**MgB2 (P6/mmm): setting the mean nearest-neighbour distance by strain along [0001] under uniaxial stress**

The task is to find the strain along [0001] under uniaxial stress at which the mean nearest-neighbour distance of MgB2 (P6/mmm) reaches 2.0107 Å, within 0.0005 Å. We answer this with PBEsol calculations in the unnamed code. Runs can only be done at the following settings: -1.6, -0.8, 0, +0.8 and +1.6 %.

Starting at 0 %, we obtain 2.0086 Å. The result so far is too low. Since stretching a crystal usually moves its atoms apart, the next run uses +1.6 %, which gives 2.0131 Å.

Drawing a straight line through the last two results, the target lies near +0.75 %. The nearest available setting, +0.8 %, gives 2.0109 Å. The result lies within the tolerance, which completes the search.